Search among 9 films with (0001) faces for one with an ionisation energy of 5.7 eV, with a tolerance of 0.1 eV. The ionisation energy of each candidate is calculated in turn, with PBE in VASP 6.6.1.

The table below collects the band gap of each candidate, known from previous calculations.

| candidate | crystal structure | film | band gap (eV) |
|---|---|---|---|
| MgGeO3(0001) | R-3 | 13.9 Å | 3.6 |
| Na3P(0001) | P6_3/mmc | 17.7 Å | 0.4 |
| GdCl3(0001) | P6_3/m | 6.1 Å | 1.3 |
| MgCdSn2O6(0001) | – | 10 Å, Cd at the surface | 2.1 |
| Gd2O3(0001) | P-3m1 | 17.9 Å | 3.0 |
| SrMgCdP2(0001) | – | 15 Å, Mg at the surface | 1.1 |
| MgTiO3(0001) | R-3 | 9.4 Å | 2.3 |
| TiGe(0001) | P6_3/mmc | 7.6 Å | 0.2 |
| Rb3Bi(0001) | P6_3/mmc | 5.8 Å | 0.1 |

For films with (0001) faces, past results show a larger band gap usually together with a higher ionisation energy. Candidates are picked accordingly.

The search starts with SrMgCdP2(0001), whose ionisation energy comes out at 3.8 eV. The result lies below the target, so the search moves to a larger band gap. MgTiO3(0001), at 2.3 eV, gives 4.3 eV. Since this falls short, a candidate with a larger band gap is chosen: MgGeO3(0001) (3.6 eV), which returns 5.8 eV. Found it. This crystal meets the tolerance after three runs.